**Finding the biaxial strain in the (0001) plane that gives LaYAl2O6 (R32) a chosen in-plane stress**

At which biaxial strain in the (0001) plane does the in-plane stress of LaYAl2O6 (R32) come to 7.15 GPa, within 1.00 GPa? The following runs with PBEsol in VASP settle this. The available settings are -2.4, -1.2, +1.2 and +2.4 %. Calculations at any other setting cannot be requested.

The search begins with a run at +1.2 %, which gives 5.38 GPa.

So far the result is too low, and more stretching needs more tensile stress. The search therefore moves to +2.4 %, on the side that corrects this, and obtains 10.33 GPa.

The workflow stops here and reports that no setting reaches the target. The target of 7.15 GPa lies between the results of the adjacent settings +1.2 % and +2.4 %, and neither is within the tolerance. Of the two, +1.2 % is closer, giving 5.38 GPa. A linear estimate between them suggests about +1.6 %.